## Finding the biaxial strain in the (0001) plane that gives Bi2Te3 (R-3m) a target band gap

The aim was a band gap of 0.16 eV for Bi2Te3 (R-3m), to within 0.01 eV, by adjusting the biaxial strain in the (0001) plane. The calculations used PBE+D3(BJ) in Quantum ESPRESSO. It should be said that the calculations are restricted to -1.5, -0.75, 0, +0.75 and +1.5 %.

At 0 %, the calculation gives 0.24 eV. The value is above the target. Since one point does not indicate the direction, I tried +0.75 % next, which gave 0.20 eV. Linearly, the target would be reached at about +1.50 %. The nearest setting available is +1.5 %, and it yields 0.16 eV. This meets the target within the tolerance. The search is complete after three runs.